**Searching films with (110) faces for a chosen electron affinity**

The search ran over 9 films with (110) faces, looking for an electron affinity of 3.4 eV within 0.1 eV. Candidates were calculated one after another with PBE+D3(BJ) in SIESTA. All the crystal structures had been relaxed beforehand with PBEsol, and those were the structures the calculations used. The table below gave the band gap for every candidate, taken from earlier calculations.

```
candidate       crystal structure                     film  band gap (eV)
In2AsP(110)                 I-42d                    6.3 Å          0.511
KNaSe(110)           half-Heusler                   12.9 Å          1.949
C(110)                    diamond          5.0 Å, H-capped          3.152
GaAlN2(110)                P4/mmm                   16.6 Å          0.854
InSb(110)                       –  12 Å, Sb at the surface          0.697
In5Bi2Sb3(110)                  –  12 Å, Bi at the surface          0.599
In5Sb3P2(110)                   –   12 Å, P at the surface          0.399
In5Sb3As2(110)                  –  12 Å, As at the surface          0.550
MgCdSe2(110)                I-42d                    8.5 Å          2.270
```

Earlier results for films with (110) faces showed that those with a larger band gap mostly had a smaller electron affinity. We used that to guide the choice.

First up was In2AsP(110). Its electron affinity was 4.5 eV. The value was too high. Next came KNaSe(110), a crystal with a larger band gap (1.949 eV), and it gave 1.7 eV. Joining the last two results with a straight line, we put the target at a band gap of roughly 1.076 eV. We took GaAlN2(110), the closest one left at 0.854 eV, and got 3.5 eV. That matched the target of 3.4 eV, and the search ended after three runs.